# Search over biaxial strain in the (001) plane for the strain normal to the plane of HfTi3Si4 (Pm)

Which biaxial strain in the (001) plane brings the strain normal to the plane of HfTi3Si4 (Pm) to 1.89 %, within 0.20 %? PBEsol calculations in GPAW 26.7.0 are made at several settings to find out. Runs are available only at -2, -1, +1 and +2 %.

Starting at -1 % gives a value of 0.90 %. So far the value was too low. The next setting, -2 %, lies on the side indicated by the fact that a crystal that is stretched in a plane usually gets thinner across it. Its result was 1.88 %. The value is close enough to the target, so no further run is needed. The search took two runs.